Which of 10 crystals that contain phosphorus has a band gap of 0.6 eV, within 0.1 eV? We answer this by calculating candidates one by one with r2SCAN in GPAW. Before these calculations, all structures were relaxed with PBEsol. The candidates and their known mean atomic mass are these:

| candidate | structure | mean atomic mass (u) |
|---|---|---|
| AlIn3As2P2 | Fmm2 | 72.90 |
| AlGaIn6P8 | Pm | 64.59 |
| AlGa5P6 | Cm | 46.79 |
| Al4GaP5 | I-4 | 33.25 |
| AlInSbP | Pmm2 | 73.63 |
| Ca2Si2AsP2Cl3 | Cm | 37.95 |
| Ga4Sb3P | Cm | 84.39 |
| Mn2AsP | Pmc2_1 | 53.94 |
| Ta2AsP | Imm2 | 116.95 |
| In2PN | P3m1 | 68.66 |

Since earlier results for crystals that contain phosphorus show that a higher mean atomic mass mostly goes with a smaller band gap, this trend serves as a guide in the search.

We begin with AlIn3As2P2, which gives 1.1 eV. Being above the target, this points to a higher mean atomic mass, so we try Ga4Sb3P at 84.39 u. It yields 0.0 eV. From a linear estimate based on the last two candidates, a mean atomic mass of about 78.12 u should meet the target. The nearest remaining crystal is AlInSbP, with 73.63 u, and its result is 0.7 eV. This is the crystal we wanted, and the search ended after three runs.